Band gap among crystals that contain tin

Among 8 crystals that contain tin, one with a band gap of 0.8 eV, within 0.1 eV, was sought. Candidates were calculated one after another with HSEsol, using VASP. The calculations used structures previously relaxed with PBE+D3(BJ).

The following table gives the known mean atomic mass of each candidate.

| candidate | structure | mean atomic mass (u) |
|---|---|---|
| HfSnTe4 | P-3m1 | 134.60 |
| HfSnS4 | P-3m1 | 70.91 |
| HfSnSe4 | P-3m1 | 102.18 |
| SiSnSb2 | R3m | 97.58 |
| SnSeS | P-3m1 | 76.58 |
| SnSeS | P2_1/m | 76.58 |
| ZrSn3Te2Se6 | Pm | 98.03 |
| ZrSn3Se8 | P-3m1 | 89.93 |

Among crystals that contain tin, a higher mean atomic mass had mostly gone with a smaller band gap in earlier results. The choice was guided by this.

1. The calculation for SiSnSb2, the starting candidate, gave 0.0 eV.
2. The value lay below the target, so HfSnS4, with a lower mean atomic mass (70.91 u), followed. It gave 1.6 eV.
3. Drawing a straight line through the previous two results pointed to a mean atomic mass of about 84.25 u. Among those left, ZrSn3Se8 (89.93 u) was closest. Its result was 0.8 eV.

The search ended here, since this was the crystal that had been sought.